The task: find the strain along [001] under uniaxial stress at which SiO2 (rutile) has a volume per atom of 7.90 Å³, within 0.01 Å³. We use PBEsol in Quantum ESPRESSO 7.5 for each run. Pick from 0, +1, +2 and +3 %. Those are the only settings we can run.

We start at 0 %. The result is 7.86 Å³. The last value was too low. Since stretching a crystal usually gives it more volume, the right move is toward +2 %. The result there is 7.93 Å³. A straight line through the last two points meets the target at roughly +1.1 %. So we try +1 % next. The result is 7.90 Å³. The search ends here, after three runs, since this result meets the target within the tolerance.